The aim is to find, among 13 crystals of space group Cmmm that contain sulfur, one whose formation energy equals −0.4306 eV/atom within 0.0400 eV/atom. Candidates are calculated one at a time with PBEsol, using GPAW.

The mean atomic mass of each candidate is already known and is listed below.

```
candidate	mean atomic mass (u)
BaCd2S3	76
Pb10Te5SeS4	146
TiSnS4	49
TiSO4	24
KTa2AgS6	70
Pb4TeSeS2	137
HfWS4	82
ZrTiS4	45
SrCd2S3	68
CaCd2S3	60
Mg3ZnS4	33
NbCrS4	46
TiRuS4	46
```

Earlier results for crystals of space group Cmmm that contain sulfur show that those with a higher mean atomic mass mostly have a higher formation energy. This guides the choice of candidates.

For ZrTiS4, the first candidate, the formation energy comes out as −1.3493 eV/atom. The value is too low. We therefore turn to Pb10Te5SeS4, whose mean atomic mass is higher at 146 u, and obtain −0.4179 eV/atom. This crystal meets the target, and no further candidates are examined.